To find a crystal among 8 crystals that contain phosphorus whose maximum zone-centre phonon frequency without LO shift is 653.4 cm⁻¹, within 10.0 cm⁻¹, we run PBEsol+D3(BJ) calculations in VASP 6.6.1 for one candidate at a time.

We begin from the volume per atom of each candidate, known from earlier calculations and shown in the table below.

| candidate | structure | volume per atom (Å³) |
|---|---|---|
| In3AuP2Te2 | P-4m2 | 27.991 |
| In3AgP2Te2 | P-4m2 | 28.080 |
| GaBP2 | P-4m2 | 15.102 |
| AlP | zinc blende | 19.993 |
| InBP2 | P-4m2 | 17.079 |
| MgGeP2 | I-42d | 21.462 |
| GaP | zinc blende | 19.567 |
| AlBP2 | P-4m2 | 15.348 |

Earlier results help here. Among crystals that contain phosphorus, those whose volume per atom is larger mostly have a maximum zone-centre phonon frequency without LO shift that is lower, and this guides the choice.

The first candidate is GaBP2, and its maximum zone-centre phonon frequency without LO shift comes out as 686.6 cm⁻¹. Since the result is too high, we move to AlBP2, whose volume per atom of 15.348 Å³ is larger. Its result is 677.9 cm⁻¹. This is too high, so we turn to a crystal with a larger volume per atom: InBP2, with 17.079 Å³. It gives 650.3 cm⁻¹. This is the crystal that was sought, so the search ends here.